Screening crystals that contain lead for a chosen minimum direct gap

We search 10 crystals that contain lead for a minimum direct gap of 2.3 eV, within 0.1 eV, calculating one candidate after another with r2SCAN in VASP 6.6.1.

The table shows the formation energy of every candidate, taken from earlier calculations.

| candidate | structure | formation energy (eV/atom) |
|---|---|---|
| NbPb2SbO6 | Pmm2 | -1.802 |
| SiPb6O8 | F-43m | -1.638 |
| HfAl2PbO6 | P4/mmm | -2.795 |
| Ge2PbTe3 | Immm | -0.135 |
| WPb2TeO8 | I-4 | -1.630 |
| PbF2 | fluorite | -2.586 |
| Mg2PbSe2S | Cmc2_1 | -1.161 |
| ZrTiSnPb3O9 | Cm | -2.319 |
| Sn4PbTe3S2 | I4mm | -0.315 |
| BaZr2PbO6 | I-42m | -3.195 |

In earlier results for crystals that contain lead, the minimum direct gap was mostly smaller where the formation energy was higher. This tells us which candidate to try next.

First up is HfAl2PbO6, which gives 3.5 eV. Since that is too high, we choose NbPb2SbO6, with a higher formation energy of -1.802 eV/atom, and obtain 1.4 eV. Drawing a line through the last two points, the target sits near a formation energy of -2.228 eV/atom. ZrTiSnPb3O9 comes closest with -2.319 eV/atom and gives 3.4 eV. So here is where the search ends. Going by the results so far and the rule we searched with, the crystal we want should have a formation energy between -2.319 eV/atom and -1.802 eV/atom. None of the untried candidates falls in that window. The closest we got was NbPb2SbO6, at 1.4 eV.